**Choosing the strain along [100] under uniaxial stress that gives Zn3SeS2 (Cm) a wanted mean nearest-neighbour distance**

The task is to find the strain along [100] under uniaxial stress that gives Zn3SeS2 (Cm) a mean nearest-neighbour distance of 2.3352 Å. The result may differ from the target by 0.0004 Å. Each run uses PBEsol in VASP 6.6.1. Calculations are available only at -2.4, -1.6, -0.8 and 0 %.

A first calculation at 0 % yields 2.3381 Å. At this point the value is too high. The relevant fact is that stretching a crystal usually moves its atoms apart. This points to -1.6 % as the next setting. The run gives 2.3324 Å. Drawing a straight line through the last two results gives about -0.81 % for the target. The nearest setting available is -0.8 %. It yields 2.3353 Å. This is within the tolerance of the target. The search stops here.